BaSrTi2O6 (Fm-3m): the biaxial strain in the (001) plane is sought at which the density equals 5.504 g/cm³ within 0.008 g/cm³. Runs use MACE-MPA-0 in MACE 0.3.16. The available settings are limited to -0.75, 0, +0.75 and +1.5 %.

Starting at 0 %, the calculation gives 5.449 g/cm³.

Current result: too low. Because stretching a crystal usually lowers its density, the search moves to -0.75 %. Result: 5.500 g/cm³.

The target is 5.504 g/cm³, and this result is within tolerance. The search ends after two runs.